The search covers 14 crystals of space group P4/mmm, looking for a shear modulus of 23.24 GPa within 3.00 GPa, and each candidate is calculated individually with CHGNet 0.3.0 in the chgnet package. Here are the values of mean nearest-neighbour distance for the candidates, all from earlier calculations:

| candidate | mean nearest-neighbour distance (Å) |
|---|---|
| TaAu | 2.917 |
| VPbNO2 | 2.101 |
| KScSn2O6 | 2.175 |
| CaCuO2 | 2.081 |
| SrFeCO2 | 2.095 |
| Ba2NbFeO6 | 2.180 |
| SrCdO2 | 2.331 |
| MnCuO2 | 2.094 |
| Ca2TiGeO6 | 2.055 |
| SrTiAl2O6 | 1.982 |
| KZr2BiO6 | 2.244 |
| Sr3HfSn2O9 | 2.227 |
| CuSnPF | 2.277 |
| W3Mo | 2.757 |

Earlier results for crystals of space group P4/mmm show that those with a larger mean nearest-neighbour distance mostly have a lower shear modulus, which helps guide the choice of the next candidate.

Starting with MnCuO2, the calculation gives 37.33 GPa. That is too high, so the next candidate should have a mean nearest-neighbour distance that is larger: KZr2BiO6, with 2.244 Å. It gives 55.34 GPa. For KZr2BiO6 the value went the wrong way despite the rule of thumb, which shows that the mean nearest-neighbour distance alone does not decide the outcome. Even so, the search goes on. Being too high, this calls for a candidate with a mean nearest-neighbour distance that is larger. W3Mo, at 2.757 Å, gives 57.66 GPa. The result for W3Mo moved away from the target, against the rule of thumb, so the mean nearest-neighbour distance is evidently not all that matters. The search continues regardless. As the result lies above the target, the search continues with TaAu, where the mean nearest-neighbour distance is larger at 2.917 Å, and obtains 22.38 GPa. Since this meets the target value 23.24 GPa, the search is finished.